## Tuning the volume per atom of NaSb3O9 (P6/mmm): a search over biaxial strain in the (0001) plane

Runs with PBE in Quantum ESPRESSO are used to determine the biaxial strain in the (0001) plane at which NaSb3O9 (P6/mmm) has a volume per atom of 14.854 Å³, within 0.060 Å³. Runs can be carried out at -2, -1, 0, +1 and +2 %, and nowhere in between.

The initial calculation, at +1 %, returns 15.169 Å³. At this stage the result is too high. It is known that stretching a crystal usually gives it more volume, so the search moved to -1 %, which gave 14.613 Å³. A straight line through the last two runs reaches the target at about -0.1 %. The nearest available setting is 0 %, which gives 14.889 Å³. This meets the target within the tolerance, so the search is complete after three runs.

For reference, the runs are summarised here in the sequence in which they were made.

| strain (%) | volume per atom (Å³) |
|---|---|
| 1 | 15.169 |
| -1 | 14.613 |
| 0 | 14.889 |